Searching crystals that contain manganese for a chosen elastic constant C12

Here we have 12 crystals that contain manganese. We want one whose elastic constant C12 is 146.5 GPa, give or take 7.0 GPa. The runs use r2SCAN in VASP, one candidate at a time.

For each candidate, earlier calculations provide the formation energy. The following table collects them.

```
candidate   structure  formation energy (eV/atom)
MnSi2          P4/mmm                        0.08
MnAu2Sn       Heusler                       −0.13
Mn3Pb      Cu3Au type                        0.17
MnAl2          P4/mmm                       −0.16
ZrMnIrGe        F-43m                       −0.38
MnNi        CsCl type                       −0.31
MnGa2          P4/mmm                       −0.16
Mn3Sn      Cu3Au type                        0.00
MnAg3      Cu3Au type                        0.06
MnCu3      Cu3Au type                        0.01
HfMnIrGe        F-43m                       −0.43
TiMnIrGe        F-43m                       −0.52
```

Among crystals that contain manganese, a higher formation energy mostly goes with a lower elastic constant C12. Earlier results show this. It guides our choice.

1. First we calculate MnAl2. Its elastic constant C12 is −11.4 GPa.
2. The result is too low. A crystal with a lower formation energy should help. We choose TiMnIrGe, at −0.52 eV/atom, and get 161.4 GPa.
3. Linear estimate puts the formation energy at about −0.49 eV/atom, so HfMnIrGe (−0.43 eV/atom) is next. It gives 155.0 GPa.
4. The straight line through the last two results reaches the target at a formation energy of about −0.31 eV/atom, and MnNi (−0.31 eV/atom) is closest among those left. It gives 118.0 GPa.
5. A linear estimate through the two most recent results gives a formation energy of about −0.40 eV/atom. Of the candidates still available, ZrMnIrGe lies nearest at −0.38 eV/atom, and its result is 149.3 GPa.

We have found a match. ZrMnIrGe gives 149.3 GPa.